Tuning the minimum direct gap of GeSiC2 (I-42d) by thickness of a hydrogen-capped film with (110) faces

The aim was to find the thickness of a hydrogen-capped film with (110) faces at which the minimum direct gap of GeSiC2 (I-42d) came to 2.324 eV, within 0.030 eV. The runs used PBE in VASP. Only a fixed set of settings was available for the simulations: 6.4, 7.9, 9.5 and 11.1 Å.

A first calculation at 6.4 Å yielded 2.578 eV.

The first run had used the setting at one end of the range, and its value came out too high. That left only settings on one side, so the next run used 7.9 Å, which gave 2.329 eV.

This result fell within the tolerance, so no further runs were needed. In all, the search took two runs.